## On the strain along [001] under uniaxial stress required for a given uniaxial stress of HfNi2Si2 (I4/mmm)

At what strain along [001] under uniaxial stress does the uniaxial stress of HfNi2Si2 (I4/mmm) reach -3.19 GPa, to within 0.30 GPa? This question is addressed here by calculations with PBEsol in VASP 6.6.1. The set of settings at which calculations were possible is limited to -2, -1, +1 and +2 %.

At +1 %, the initial run yields 1.68 GPa. Given that the present result is too high, and given that more stretching needs more tensile stress, the appropriate next setting is -2 %. It gives -3.35 GPa. With this result inside the tolerance, the search is complete after two runs. Interpolating between the calculated points, a value of exactly -3.19 GPa would correspond to roughly -1.90 %.